A search among crystals that contain titanium for a crystal with a given minimum direct gap

The task is to find, among 10 crystals that contain titanium, a crystal with a minimum direct gap of 0.81 eV to within 0.10 eV. Each candidate is calculated in turn with PBE in CP2K. Earlier calculations provide the mean nearest-neighbour distance for every candidate, as summarised below.

\begin{tabular}{lr}
\hline
candidate & mean nearest-neighbour distance (Å) \\
\hline
Ca2TiGeO6 (P4/mmm) & 2.0618 \\
KLaZrTiO6 (P2/m) & 2.1378 \\
KTi2BiO6 (I-42m) & 2.1026 \\
TiSnSe4 (I-4) & 2.4475 \\
La2Ti2O7 (Cmc2\_1) & 1.9789 \\
Zr2HfTiS8 (I-42m) & 2.4537 \\
Hf2TiSiO8 (I-4m2) & 1.7902 \\
Zr2HfTiO8 (I-42m) & 1.9937 \\
BaCa2Ti3O9 (Cmmm) & 2.1122 \\
KLaTi2O6 (I-42m) & 2.1050 \\
\hline
\end{tabular}

Since earlier results for crystals that contain titanium show a larger mean nearest-neighbour distance mostly accompanying a smaller minimum direct gap, the search among them relied on this tendency.

The first calculation, for KLaZrTiO6, yields 2.44 eV. The value exceeds the target, so the next candidate has a larger mean nearest-neighbour distance. This is Zr2HfTiS8, with 2.4537 Å, and it gives 0.70 eV. Following a linear estimate of about 2.4337 Å for the mean nearest-neighbour distance, we choose TiSnSe4, the closest remaining candidate at 2.4475 Å, and obtain 0.82 eV. Its value matches the target of 0.81 eV within the tolerance, so this crystal is the one the search was looking for.